Candidates among films that contain silver for a specified ionisation energy

The aim is to find, among 12 films that contain silver, a crystal with an ionisation energy of 5.662 eV, to within 0.080 eV. Each candidate is calculated in turn with PBEsol in the unnamed plane-wave code.

For each candidate, the mean nearest-neighbour distance is already known from earlier calculations:

```
candidate        crystal structure    film  mean nearest-neighbour distance (Å)
GaInAg2Se4(100)                I-4  15.0 Å                                 2.46
Ag2Te(010)                  P2_1/c   6.6 Å                                 2.71
TlAgTe(010)                   Pnma   9.7 Å                                 2.86
CeYAg2Se4(100)                C2/m  18.5 Å                                 2.74
Ga2AgAsSe2(100)              I-4m2   4.0 Å                                 2.38
InAgS2(110)                 Pna2_1  10.6 Å                                 2.41
GaAgBrN(11-20)                 R3m   6.6 Å                                 2.11
BaAgSeF(100)                P4/nmm   8.6 Å                                 2.56
Ag2GeO3(100)                  Pmmn   6.1 Å                                 1.87
Ag2HgGeSe4(100)              I-42m  14.7 Å                                 2.45
AgGaS2(110)                  I-42d  14.0 Å                                 2.31
Al2CuAgTe4(100)              I-42m   6.1 Å                                 2.53
```

For films that contain silver, earlier results show mean nearest-neighbour distance and ionisation energy mostly moving in opposite directions: a larger mean nearest-neighbour distance usually means a lower ionisation energy. I pick candidates accordingly. First, GaAgBrN(11-20): 5.766 eV. The result is above the target. Next is AgGaS2(110), whose mean nearest-neighbour distance is larger at 2.31 Å. It gives 5.936 eV. The result of AgGaS2(110) moved away from the target, against the rule of thumb, so the mean nearest-neighbour distance is not all that counts. Since the value is above the target, a candidate with a larger mean nearest-neighbour distance is chosen: InAgS2(110), at 2.41 Å. Its result is 5.867 eV. Fitting a straight line to the last two results gives a mean nearest-neighbour distance of about 2.71 Å. The nearest candidate left is Ag2Te(010), at 2.71 Å, which gives 4.844 eV. A linear estimate places the target at about 2.47 Å in mean nearest-neighbour distance. Among the remaining crystals, GaInAg2Se4(100) (2.46 Å) is nearest. Its result is 5.701 eV. This crystal fits the requirement. Search complete.